Target: a gap between filled and empty levels of 2.63 eV, within 0.10 eV, among 9 point defects in crystals that contain oxygen. Candidates were calculated one by one with HSE12 in the unnamed plane-wave code. From earlier calculations, the candidates have the following changes in volume per atom:

| candidate | crystal structure | defect | change in volume (%) |
|---|---|---|---|
| Ga2O3 | C2/m | P-doped, cell of 40 atoms | 2.22 |
| Ca2Ta2O7 | Fd-3m | P-doped, cell of 44 atoms | 3.15 |
| Zn2BiSbO6 | R-3 | Se-doped, cell of 30 atoms | 8.69 |
| GaCuO2 | Pna2_1 | Al-doped, cell of 32 atoms | −0.71 |
| Zr3TiO8 | P-43m | Bi-doped, cell of 48 atoms | 1.89 |
| Ca3SnO | Pm-3m | Si-doped, cell of 40 atoms | −0.95 |
| LaCuO2 | R-3m | 12.5% Cd | 1.60 |
| BaGeB2O6 | R-3 | 12.5% Al | 2.04 |
| ZnO | rock salt | Se-doped, cell of 54 atoms | 3.44 |

Going by earlier results for point defects in crystals that contain oxygen, candidates with a larger change in volume per atom should mostly have a larger gap between filled and empty levels, so the choice is made on that basis.

The search starts with P-doped Ca2Ta2O7, giving 1.63 eV. Below the target, hence a larger change in volume per atom: Se-doped ZnO, with 3.44 %, gives 2.59 eV. This is the crystal sought, so the search ends here.